## Searching crystals that contain osmium for a given density

Problem: find a crystal among 9 crystals that contain osmium with a density of 13.30 g/cm³, within 0.30 g/cm³. Method: calculate the density with CHGNet 0.3.0 in the chgnet package, candidate by candidate.

The mean atomic mass of every candidate is already known and is listed below.

| candidate | structure | mean atomic mass (u) |
|---|---|---|
| OsSbSe | P2_1/c | 130.3 |
| EuOs4Sb12 | Im-3 | 139.6 |
| Na2TaOsO6 | R-3 | 51.3 |
| Na2NbOsO6 | R-3 | 42.5 |
| MgZrOs2C4 | P4mm | 68.0 |
| LuOs3B2 | P6/mmm | 127.9 |
| Na2VOsO6 | R-3 | 38.3 |
| OsSi | P2_13 | 109.2 |
| TiOs | CsCl type | 119.0 |

The choice is guided by earlier results for crystals that contain osmium, in which a higher mean atomic mass mostly comes with a higher density.

Our first choice is LuOs3B2, and its density is 15.96 g/cm³. Too high. A lower mean atomic mass should help, so the next candidate is OsSi, with a mean atomic mass of 109.2 u. It gives 13.41 g/cm³. Since this result lies within the tolerance, this crystal is the one sought.